Adjustment of the ionisation energy of Hf2Se3S (single layer) by strain along a shortest lattice vector under uniaxial stress

The following runs, performed with PBE in PySCF 2.15.1, seek the strain along a shortest lattice vector under uniaxial stress that brings the ionisation energy of Hf2Se3S (single layer) to 5.695 eV, with a tolerance of 0.010 eV. The crystal structures had been relaxed with PBEsol before these calculations were performed. Calculations are available only at the following settings: -1.6, -0.8, 0, +0.8 and +1.6 %.

The search begins at 0 %, where the result is 5.761 eV.

The result lies above the target. To establish the direction of the trend, a second run is performed at +0.8 %, with the result 5.812 eV.

A straight line through the last two runs reaches the target at about −1.04 %. The nearest available setting is −0.8 %, which gives 5.694 eV.

This value meets the target of 5.695 eV within the tolerance, which concludes the search.